PBEsol calculations in VASP are run on 9 crystals of space group P1, one at a time, until one shows a band gap of 2.23 eV within 0.09 eV. Known volumes per atom from earlier calculations, one per candidate:

```
candidate       volume per atom (Å³)
Sr3CaIn2Pd4                     24.3
YSc2GaN4                        11.8
AlBP2                           15.8
LuYSiGeO7                       13.2
GaInSb2                         31.6
Mg3ZnSi2Sn2O12                  11.2
Pd3Pt5Se8                       19.5
Al5Ga3As8                       22.8
In2SbAs                         31.3
```

The choice follows a trend from earlier results for crystals of space group P1: where the volume per atom is larger, the band gap is mostly smaller.

1. The first candidate is Sr3CaIn2Pd4, with a band gap of 0.00 eV.
2. Since the value falls short of the target, we pick YSc2GaN4, with a smaller volume per atom of 11.8 Å³. Its result is 0.65 eV.
3. The last result is below the target, so Mg3ZnSi2Sn2O12 follows, whose volume per atom of 11.2 Å³ is smaller. It yields 2.21 eV.

This crystal is the one that was looked for, so the search ends after three runs.